Crystals of three elements with a chosen minimum direct gap

The aim is to find, among 12 crystals of three elements, a crystal whose minimum direct gap is 0.953 eV, to within 0.100 eV. Candidates are calculated one after the other using revPBE in FLEUR MaX-R8.1. Each crystal structure had first been relaxed with LDA, and these calculations build on that.

Below is the mean atomic mass of each candidate, known beforehand.

```
candidate  structure  mean atomic mass (u)
Al2AsP        Pmn2_1                    40
Mg3ZnS4       P4/mmm                    33
Al2SbAs       Pmn2_1                    63
ScAlN2          P3m1                    25
ZnIn2Te4         I-4                   115
GaAlN2          P3m1                    31
AlB2N3        P6_3mc                    15
Mg3ZnSe4      P4/mmm                    57
Zn2SeS          P3m1                    60
GeSnTe2           Cm                   112
ScInN2        P4/mmm                    47
HfTiO4        P2_1/c                    48
```

The choice here is guided by earlier results for crystals of three elements, where a higher mean atomic mass has mostly come with a smaller minimum direct gap.

1. The first crystal calculated is Mg3ZnS4. Its minimum direct gap is 1.878 eV.
2. That is above the target. Next comes Mg3ZnSe4, with a higher mean atomic mass of 57 u, and it gives 0.946 eV.

That matches 0.953 eV within the tolerance, so this crystal is the one sought, found after two runs.